Goal: among 14 crystals that contain oxygen, one with a band gap of 3.09 eV, within 0.20 eV. The band gap is calculated per candidate with revPBE+D3(BJ) in SIESTA. Before the calculations, each structure was relaxed using PBE.

For guidance we use the mean atomic mass, which is known for all candidates:

\begin{tabular}{lrr}
\hline
candidate & structure & mean atomic mass (u) \\
\hline
Rb3K3Au2O2 & P-4m2 & 80 \\
Si3SnO8 & P3m1 & 28 \\
MgZnO2 & Pmc2\_1 & 30 \\
Li4Ag4S3O & Imm2 & 48 \\
InHO2 & Pmn2\_1 & 37 \\
Li4Ag4SO3 & Imm2 & 45 \\
MgSnO3 & R-3 & 38 \\
Ge3SnO8 & P3m1 & 39 \\
Lu4S3O3 & Cm & 84 \\
Lu4Se3O3 & Cm & 98 \\
SnC3O8 & P3m1 & 24 \\
CsPH2O4 & P2\_1/m & 29 \\
LiAgO & I4/mmm & 44 \\
SiO2 & C2/c & 20 \\
\hline
\end{tabular}

Earlier results for crystals that contain oxygen show that those with a higher mean atomic mass mostly have a smaller band gap. This guides the choice of the next candidate.

We start with MgZnO2 and obtain a band gap of 2.22 eV. Since the value is below the target, the next choice is SiO2, whose mean atomic mass is lower at 20 u. The result is 6.09 eV. The last two results, joined by a straight line, point to a mean atomic mass near 28 u. Running Si3SnO8, whose mean atomic mass of 28 u is the nearest among those left, gives 3.07 eV. With this result the target of 3.09 eV is met, and the search among the crystals is complete.